**HfSiGe2O8 (Pm): biaxial strain in the (001) plane required for a given minimum direct gap**

Task: find the biaxial strain in the (001) plane at which HfSiGe2O8 (Pm) has a minimum direct gap of 1.759 eV (tolerance 0.008 eV). Method: PBEsol, in VASP. The admissible settings are -1.6, -0.8, 0, +0.8 and +1.6 %, and no others.

Starting at 0 %: 1.794 eV. Above the target, with no direction known from a single run. Run 2, at +1.6 %: 1.723 eV.

The last two runs, joined by a straight line, put the target near +0.79 %. Run at +0.8 %, the closest available: 1.761 eV. This is within the tolerance, and the search ends.

Summary of runs in the sequence carried out:

| strain (%) | minimum direct gap (eV) |
|---|---|
| 0 | 1.794 |
| 1.6 | 1.723 |
| 0.8 | 1.761 |